Finding a crystal with a given density among crystals with the Heusler structure

The aim was to find, among 10 crystals with the Heusler structure, one whose density is 15.306 g/cm³ to within 0.400 g/cm³, calculating candidates one after another with MACE-MPA-0 in MACE. The candidates and their known mean atomic mass are as follows.

```
candidate,mean atomic mass (u)
ScZn2Ru,69.20
MnInNi2,71.79
ZnCuPt2,129.77
NbAl2Ni,51.39
Fe2CoRh,68.38
TiZn2Pd,71.26
NaGa2Cd,68.71
MnNi2Sn,72.76
AlIr2W,148.82
TiNbAl2,48.68
```

In earlier results for crystals with the Heusler structure, the density was mostly higher where the mean atomic mass was higher. The search uses this as a guide.

The first candidate is AlIr2W, whose density comes out as 16.671 g/cm³. The value is above the target, and the next candidate therefore has a lower mean atomic mass. For ZnCuPt2, with 129.77 u, the result is 15.258 g/cm³. The result falls within the tolerance, so this is the crystal the search was looking for.